The aim was to find the shear strain between [110] and [001] at which the minimum direct gap of BaSrHf2O6 (P4/mmm) reached 3.894 eV, within 0.010 eV. Calculations with rev-vdW-DF2 in CP2K were used. Structure relaxation had been done earlier with r2SCAN. Runs were possible only at 0, +1.2, +2.4 and +3.6 %.

Run 1 was made at 0 % and gave 4.047 eV. Since the opening run sat at the edge of the available settings and came out too high, only one direction was left to search. +2.4 % followed and returned 3.900 eV. That met the target of 3.894 eV within the tolerance, which closed the search.